Searching crystals of three elements for a given minimum direct gap

We look among 10 crystals of three elements for one whose minimum direct gap equals 3.7 eV to within 0.1 eV. Each candidate in turn receives a PBEsol calculation in VASP. The following table lists the mean atomic mass of each candidate, which is known beforehand.

| candidate | structure | mean atomic mass (u) |
|---|---|---|
| Cd3SeS2 | I-4m2 | 80.1 |
| BPO4 | C2 | 17.6 |
| Li3BiS3 | R3c | 46.6 |
| Cs4AsF | R-3m | 104.3 |
| W2TeO9 | Cmmm | 53.3 |
| CuBiO2 | Pma2 | 76.1 |
| KLiGe2 | Imm2 | 47.8 |
| AlBiO3 | R3 | 56.8 |
| Rb2IBr | P4/mmm | 94.4 |
| Zn2HgSe3 | Imm2 | 94.7 |

The choice of the next candidate follows a trend seen in earlier results for crystals of three elements: a higher mean atomic mass mostly comes with a smaller minimum direct gap. The search starts with W2TeO9. Its minimum direct gap is 1.4 eV. The value lies below the target. We therefore choose BPO4, with a lower mean atomic mass of 17.6 u, and obtain 3.8 eV. The crystal therefore satisfies the condition, and the search stops here.